We look for the biaxial strain in the (001) plane at which the strain normal to the plane of Sc2InBiN4 (P4/mmm) equals 1.4 %, allowing a tolerance of 0.1 %. The answer comes from calculations with PBEsol in GPAW. For this question, results exist at -2, -1, +1 and +2 % only.

We begin at +1 %, where the calculation gives -0.6 %. Because a crystal that is stretched in a plane usually gets thinner across it, a result that is too low tells us which side to search on. The next run uses -1 % and gives 0.6 %. The last two results, joined by a straight line, reach the target at about -2.3 %. Taking the nearest available setting, -2 %, gives 1.3 %. The value is within the tolerance, which completes the search after three runs.